Picking one of the crystals of space group Immm by its formation energy

The search covers 10 crystals of space group Immm, looking for a formation energy of −2.334 eV/atom within 0.070 eV/atom. I calculated the formation energy for one candidate at a time, with PBEsol in the unnamed plane-wave code. The table below gives the mean atomic mass of each candidate, which was known in advance.

```
candidate  mean atomic mass (u)
Ti2GeSnO8                  34.6
Ta2NbC3                    81.8
Ru3WO8                     51.3
HfTa6C7                    96.3
Lu2Se3                    117.4
Ti3CN2                     30.6
La2TaN3O                   73.8
HfNb3O8                    48.8
Ir3RuO8                    67.1
NaCr2AgF8                  32.2
```

Earlier results for crystals of space group Immm show that those with a higher mean atomic mass mostly have a higher formation energy. That gives a sensible way to choose which candidate to try.

Starting with Lu2Se3, the calculated formation energy is −1.785 eV/atom. The value is too high. Going to a lower mean atomic mass leads to HfTa6C7 at 96.3 u, which gives −0.741 eV/atom. Against expectation, the result for HfTa6C7 is further from the target. The mean atomic mass is evidently not the whole story, so the search continues. Since the value exceeds the target, the next candidate should have a lower mean atomic mass. The choice falls on NaCr2AgF8 (32.2 u), which gives −2.323 eV/atom. This crystal is the answer, since its result is within the tolerance of the target.